## Picking a crystal from the crystals with the wurtzite structure by its minimum optical phonon frequency

Target: a minimum optical phonon frequency of 45.0 cm⁻¹, within 4.0 cm⁻¹, among 10 crystals with the wurtzite structure. Calculations are LDA in Quantum ESPRESSO, one candidate per run. Here is the bulk modulus of each candidate, as known from earlier work:

```
candidate,bulk modulus (GPa)
GaN,199
AlAs,76
CdS,67
GaP,88
BP,176
AlSb,56
InP,72
AlP,90
ZnO,163
HgS,67
```

From what I have seen before for crystals with the wurtzite structure, the bulk modulus and the minimum optical phonon frequency tend to rise together. I pick candidates on that basis.

The first candidate is BP, and its minimum optical phonon frequency comes out as 213.0 cm⁻¹. To bring the value down I chose AlSb, whose bulk modulus of 56 GPa is lower. Its result is 45.0 cm⁻¹. This is within tolerance, so the search ends here after two runs.